We are looking for a crystal among 9 crystals that contain tungsten whose longitudinal speed of sound is 7.187 km/s, to within 0.100 km/s. Each candidate is calculated with PET-MAD-S 1.6 in UPET 0.3.1, one after the other.

Below are the values of volume per atom for all candidates, as obtained in earlier calculations.

```
candidate       volume per atom (Å³)
ZrWSe4 (Pc)                   22.254
W4Si5Ge3 (Cm)                 13.983
AlW7 (P2/m)                   15.766
VWSi2C4 (P3m1)                11.170
WMoO6 (P4/nmm)                14.084
WO3 (R-3c)                    13.257
Nb2WCN2 (P3m1)                10.824
TiWGeC (R3m)                  13.357
TiRuWC (P-6m2)                12.637
```

Within crystals that contain tungsten, earlier results link a larger volume per atom to a lower longitudinal speed of sound in most cases. This relation shapes the choice of candidates. We started with TiRuWC, which gives 5.879 km/s. Since the value is too low, we picked Nb2WCN2, which has a smaller volume per atom of 10.824 Å³. The result is 7.219 km/s. With this value inside the tolerance, the search is complete and this crystal is the answer.